For La2SO2 (P-3m1), find the biaxial strain in the (0001) plane that gives a minimum direct gap of 3.33 eV, within 0.01 eV. Method PBEsol, program VASP 6.6.1. Runs are possible only at 0, +1.5, +3 and +4.5 %.

The first setting, +3 %, gives 3.31 eV.

Too low. A second run at +4.5 % shows which way to go. It gives 3.33 eV.

This is within tolerance, and the search ends after two runs.